### Locating the thickness of a film with (11-20) faces that yields the required minimum direct gap in Mg2CdHgTe4 (P3m1)

This entry records a search for the thickness of a film with (11-20) faces that brings the minimum direct gap of Mg2CdHgTe4 (P3m1) to 2.380 eV, with a tolerance of 0.040 eV. Each run uses vdW-DF2 in SIESTA. Structural relaxation was carried out separately, with HSE06, before these values were calculated. Runs can be carried out at 4.6, 6.9, 9.2 and 11.4 Å, and nowhere in between.

At 6.9 Å, the first calculation gives 1.942 eV. This is too low, and a single run does not show which way to move, so a second run is made at 4.6 Å. It gives 2.387 eV. That is close enough to the target of 2.380 eV, and the search stops after two runs.